**How we picked a crystal by its work function from sheets that contain tantalum**

We had 12 sheets that contain tantalum and wanted one with a work function of 4.4 eV, give or take 0.1 eV. Each candidate took its own PBE calculation in GPAW 26.7.0, one after the other.

Earlier calculations had already given us the mean nearest-neighbour distance of all the candidates. They are listed here.

| candidate | mean nearest-neighbour distance (Å) |
|---|---|
| Ta2PdSe2S4 | 2.4532 |
| TaNbSb2S8 | 2.4999 |
| ZrTaMoS6 | 2.4822 |
| Ta2Nb2Te4Se3S | 2.6152 |
| Ta4TeSe | 2.8203 |
| TaIrTe4 | 2.7080 |
| TaNb2S6 | 2.4583 |
| TaSbSe4 | 2.6351 |
| TaSn2Se5S | 2.5925 |
| TaO2 | 2.0879 |
| TaInPCl | 2.5335 |
| TaNb2Se6 | 2.5870 |

Among sheets that contain tantalum, earlier results showed a larger mean nearest-neighbour distance mostly going with a smaller work function, and that guided which candidate we picked. We started with TaSn2Se5S, which gave 5.6 eV. Since the result was above the target, we moved to a larger mean nearest-neighbour distance and took TaIrTe4 (2.7080 Å), which gave 4.4 eV. That matched 4.4 eV, which made this the crystal we had been after.